### Adjustment of strain along [0001] under uniaxial stress to reach a target volume per atom in CdHgTeSe (P3m1)

The search concerns CdHgTeSe (P3m1) and asks which strain along [0001] under uniaxial stress brings its volume per atom to 32.06 Å³, within 0.01 Å³. The answer is obtained from PBE+D3(BJ) calculations in SIESTA 5.4.2. Calculations are available only at -1.5, -1, -0.5 and 0 %.

At 0 %, the starting point, the calculation gives 32.21 Å³. Stretching a crystal usually gives it more volume, as is known. As the value so far is too high, the search continues with -1 %, which produces 32.11 Å³. A straight line through the last two runs reaches the target at about -1.50 %. The nearest available setting lies at -1.5 %, where the result is 32.06 Å³. With this result inside the tolerance, the search is complete after three runs.